This part looks for a crystal among 11 crystals that contain silicon whose band gap is 3.3 eV, with a tolerance of 0.2 eV. Candidates are calculated one after the other with PBE, using CP2K 2026.2. The crystal structures used here had been relaxed beforehand with a different method, r2SCAN. Before the search starts, the mean atomic mass of each candidate is known. The values are given below.

```
candidate   structure  mean atomic mass (u)
Ti3SiC2      P6_3/mmc                    33
Ru4SiC3            R3                    59
ZrSiO4         P4/nbm                    31
ZrHfSi2O8        Pmmm                    38
ZrSi2GeO8        P3m1                    29
Si2GeSnSe8         P3                    73
Si11Sn             C2                    36
ZrHfSi2Se8       C222                    80
Si22SnC            P1                    31
MgSiSnO5         Amm2                    31
HfSi2O6          C222                    37
```

Among crystals that contain silicon, the band gap has mostly been found to decrease as the mean atomic mass becomes higher in earlier results, so this helped decide which candidate to try next. Ru4SiC3 is calculated first, with a result of 0.0 eV. This is too low, so the next candidate has a lower mean atomic mass: ZrSi2GeO8, with 29 u. It gives 4.1 eV. A straight line through the two latest results points to a mean atomic mass near 35 u. The remaining candidate closest to this is Si11Sn (36 u). The calculation yields 0.6 eV. The result lies below the target, so ZrSiO4 is tried next, as its mean atomic mass is lower (31 u). It gives 3.4 eV. The result is within the tolerance, which means this crystal is the answer, found after four runs.